# Picking a crystal by its effective hole mass among crystals of three elements

The task: find, among 10 crystals of three elements, a crystal whose effective hole mass is 1.149 mₑ within 0.050 mₑ. We run PBE+D3(BJ) in VASP 6.6.1, one candidate at a time.

For each candidate, the band gap is already known from earlier calculations, as listed here.

```
candidate  structure  band gap (eV)
Zn2PI           P3m1            0.8
Sb2SeS2         Pnma            0.9
AlPSe4          I222            1.0
Ag3AuI4         P3m1            1.0
ZrSn3S8         P2/m            0.5
W4SeS7            Pm            0.9
BiSbBr6           C2            2.3
W4Se5S3           Pm            0.8
Li2TeO3         Cmm2            2.3
Hf3SeS5         P3m1            0.4
```

We can use what is known for crystals of three elements. In earlier results, those with a larger band gap mostly had a larger effective hole mass, so that is how we pick. We start with Zn2PI: 0.242 mₑ. That is too low, so the next pick has a larger band gap: Li2TeO3, at 2.3 eV. It gives 1.175 mₑ. This is the crystal we were after, found after two runs.